Choosing the pressure that gives Ga4InAs5 (R3m) a target volume per atom

The task in this exercise is to find the pressure that brings the volume per atom of Ga4InAs5 (R3m) to 23.7 Å³, to within 0.1 Å³, using PBEsol as implemented in the unnamed plane-wave code. Calculations are available only at the following settings: 0, 2, 4 and 8 GPa.

A first calculation at 8 GPa returns 21.5 Å³. Recall that pressure lowers the volume per atom. The value so far being too low, the next run takes 2 GPa, and the result is 23.1 Å³.

The linear estimate from the last two runs is about -0.2 GPa. Taking the nearest setting, 0 GPa, we find 23.7 Å³. Since this result is within the tolerance of the target, no further run is needed.